This search varies the share of Te replaced by Se for Cd4HgTe5 (Imm2). The target is a density of 6.16 g/cm³, give or take 0.01 g/cm³. The calculations use PBEsol in VASP 6.6.1. The runs are limited to 0, 40, 60, 80 and 100 %.

The search begins with a run at 100 %, which gives 6.11 g/cm³. The first run at an extreme setting gave a value that was too low. This leaves settings on one side only. We therefore try 80 %. The result is 6.16 g/cm³. This is within the tolerance of the target, 6.16 g/cm³. The search ends here, after two runs.